Locating the thickness of a film with (11-20) faces at which ZrNbCN (R3m) attains a given surface energy

To establish the thickness of a film with (11-20) faces that gives ZrNbCN (R3m) a surface energy of 2.30 J/m² (tolerance 0.01 J/m²), a series of SevenNet-0 calculations was performed with SevenNet. Runs are available at 4.8, 6.4, 8 and 9.6 Å and at no other settings.

The first calculation, at 8 Å, gave 2.10 J/m². With the value too low and only one run available, the direction was uncertain, so a second calculation was carried out at 9.6 Å. It gave 2.08 J/m². Since the change was in the wrong direction, the next run was placed on the other side, at 6.4 Å, which yielded 2.13 J/m². The last step moved in the right direction but not far enough, so the next calculation was made further on, at 4.8 Å. It gave 2.30 J/m². With this value inside the tolerance, the search was concluded.